A series of PET-OMAD-S calculations with UPET was used to identify the pressure at which the lattice parameter c of NbAs (I4_1md) comes to 11.591 Å, within 0.020 Å. Calculations are available only at the following settings: 0, 2.5, 5 and 10 GPa.

At 10 GPa, the calculation gives 11.266 Å.

It is known that pressure usually shortens the lattice parameters. As the value so far was too low, the search moved to 2.5 GPa, where the result was 11.505 Å.

The straight line through the last two points meets the target at roughly −0.2 GPa. We therefore ran 0 GPa, the nearest available setting, and obtained 11.596 Å.

This lies within the tolerance of the target value, and the search therefore stops here.